Pressure as a control on the volume per atom of AlCo (CsCl type)

I sought the pressure at which the volume per atom of AlCo (CsCl type) comes to 10.78 Å³ with a tolerance of 0.04 Å³, running MEAM calculations in LAMMPS at several settings. Calculations are available only at the following settings: 0, 5, 10 and 15 GPa.

The run at 0 GPa, with which I began, gives 11.69 Å³. It is known that pressure lowers the volume per atom. With the current value too high, this points me towards 5 GPa, where the result is 11.35 Å³. On a linear estimate from the last two runs, the target lies at about 13.4 GPa. The next run was therefore at 15 GPa, which is as close as the settings allow, and it gives 10.81 Å³. The result falls within the tolerance, and three runs were enough to reach it.